This page tracks a search: what pressure brings the maximum zone-centre phonon frequency without LO shift of SrZrO3 (cubic perovskite) to 593.2 cm⁻¹, to within 2.0 cm⁻¹? The calculations use PBEsol in Quantum ESPRESSO 7.5. Only 0, 1.5, 3 and 6 GPa are available as settings for the runs.

Our first run uses 0 GPa and returns 567.5 cm⁻¹. We begin at the edge of the range and get a value that is too low. This leaves one direction open, so we continue with 1.5 GPa and obtain 580.1 cm⁻¹.

A straight line through the last two points meets the target at roughly 3.1 GPa. At 3 GPa, the nearest setting, we get 592.6 cm⁻¹. This meets the target of 593.2 cm⁻¹ within the tolerance, which ends the search after three runs.